I am looking for a crystal among 10 films that contain nitrogen whose minimum direct gap is 1.018 eV, give or take 0.090 eV. Each candidate is calculated separately with LDA in VASP. I collected the mean nearest-neighbour distance of the candidates from earlier calculations in the following table.

```
candidate       crystal structure                    film  mean nearest-neighbour distance (Å)
BN(110)               zinc blende                  12.8 Å                               1.5216
In3As2N(11-20)               P3m1                   6.0 Å                               2.3534
Li2TaNbN4(010)               C2/m                   7.6 Å                               2.0118
InAlN2(11-20)                P3m1                   9.8 Å                               1.9083
Si2GeN4(010)               P2_1/m                   4.4 Å                               1.6902
LuScAl2N4(110)                  –  8 Å, Lu at the surface                               2.0416
LiSi2N3(110)               Cmc2_1                   9.1 Å                               1.7309
MgGeN2(100)                Pna2_1                   5.5 Å                               1.8128
AlN(10-10)               wurtzite                   8.0 Å                               1.8130
Si3N4(0001)                P6_3/m                   7.2 Å                               1.6731
```

Earlier results for films that contain nitrogen show that those with a larger mean nearest-neighbour distance mostly have a smaller minimum direct gap. This relation guides the choice among the candidates.

The first candidate is Li2TaNbN4(010), with a minimum direct gap of 0.490 eV. Below the target, so next comes InAlN2(11-20), whose mean nearest-neighbour distance is smaller at 1.9083 Å. It gives 1.072 eV. This is the crystal I was looking for, so the search ends here.